**Screening crystals of four elements for a target effective electron mass**

Goal: an effective electron mass of 0.10 mₑ, within 0.01 mₑ, among 9 crystals of four elements. Candidates are run singly with WC in GPAW. The calculations used structures previously relaxed with HSE06. Earlier calculations give the band gap for each candidate:

```
candidate           band gap (eV)
Cd2SiSnP4 (I-4)              1.07
Al2CuAuSe4 (I-4)             0.52
ZnCdSi2As4 (I-4)             0.74
Nb2Co2SiGe (P-4m2)           0.93
Ba2AlGa3O8 (P3)              3.34
Ba2Al3GaO8 (P3)              3.78
BaAlGaO4 (P6_3)              3.61
Ca2SiSnP4 (I-4)              1.34
Mg2ZnCdSe4 (I-42m)           1.47
```

For crystals of four elements, earlier results link a larger band gap to a larger effective electron mass in most cases. This trend guides which candidate comes next.

ZnCdSi2As4 is calculated first and gives 0.06 mₑ.

Cd2SiSnP4 follows, chosen for its larger band gap of 1.07 eV. Result: 0.10 mₑ.

The target is met within the tolerance, and this crystal ends the search.